Among 14 crystals of space group Fmmm, I searched for the one whose mean nearest-neighbour distance is 2.855 Å, with a tolerance of 0.040 Å. I calculated the mean nearest-neighbour distance for each candidate in turn using PBEsol in GPAW. The table below lists the mean atomic mass of each candidate, which was already known.

\begin{tabular}{lr}
\hline
candidate & mean atomic mass (u) \\
\hline
AlCuSn & 69.7 \\
TiTaZnSi & 80.6 \\
Fe4Ni & 56.4 \\
Co7Rh & 64.4 \\
In2Sn2IBrO6 & 64.2 \\
HfTi3Si2Ge2 & 65.4 \\
NbW2Mo2 & 130.5 \\
Al & 27.0 \\
HfSiO4 & 45.1 \\
GeSn & 95.7 \\
W2MoSi6 & 70.2 \\
BaTeSe & 114.6 \\
MgSnPb & 116.7 \\
Cd2Sn5PbTe6Se2 & 121.8 \\
\hline
\end{tabular}

My choice was guided by a trend in earlier results for crystals of space group Fmmm: those with a higher mean atomic mass mostly also have a larger mean nearest-neighbour distance. The first candidate I calculated was AlCuSn, and its mean nearest-neighbour distance came out as 2.676 Å. Because the result was too low, I looked for a higher mean atomic mass and chose TiTaZnSi at 80.6 u. I got 2.736 Å. I drew a straight line through my last two results, which reaches the target at a mean atomic mass of roughly 102.2 u. I therefore chose GeSn, whose mean atomic mass is 95.7 u, and got 2.687 Å. With GeSn, the search moved away from the target instead of closer, so the mean atomic mass is not all that counts. I still went on with the search. Since the result was below the target, I moved to a higher mean atomic mass and tried BaTeSe (114.6 u), which gave 2.879 Å. That meets the target of 2.855 Å within the tolerance, so this is the crystal I wanted, found after four runs.